Finding the biaxial strain in the (100) plane that gives Ga3AlAs4 (Pmm2) a chosen in-plane stress

Using PBE in GPAW, we look for the biaxial strain in the (100) plane that brings the in-plane stress of Ga3AlAs4 (Pmm2) to -1.57 GPa, within 0.30 GPa. Calculations are available at -2, -1, +1 and +2 % and at no other settings.

At -2 %, the first run gives a value of -2.90 GPa.

To correct a value that is too low, we use the fact that more stretching needs more tensile stress. This leads to -1 %, and the run gives -1.42 GPa.

That is close enough to -1.57 GPa, and no further runs are needed.

An interpolation between the runs places the exact value of -1.57 GPa near -1.10 %.